# The formation energy of crystals of space group R3m: a targeted screening

Among 12 crystals of space group R3m, we seek one whose formation energy equals -2.689 eV/atom within 0.050 eV/atom, evaluating the candidates one after another with PBEsol in VASP.

The candidates and their known mean atomic mass are listed below.

```
candidate    mean atomic mass (u)
Cd7Se3S4                    82.29
Al2In5Sb2P5                 73.32
Pb5Te2SeS2                 143.43
Ga4CdAs4S                   72.30
Zn4CdSe2S3                  62.81
Hg5Te3Se2                  154.37
Sr3VMnO8                    38.21
SnPbNCl                     93.84
Cd3HgTe4                   131.03
LaLuBiAs                   149.45
AgPd2Sn                    109.86
Ga2Cd3O6                    52.06
```

The choice of candidates was guided by earlier results for crystals of space group R3m, in which a higher mean atomic mass mostly came with a higher formation energy.

Starting with Zn4CdSe2S3, the calculated formation energy is -0.695 eV/atom. To bring the result down, we choose a crystal with a lower mean atomic mass, Sr3VMnO8 at 38.21 u, which gives -2.672 eV/atom. Since this result lies within the tolerance, the crystal is the one sought, and no further candidates were needed.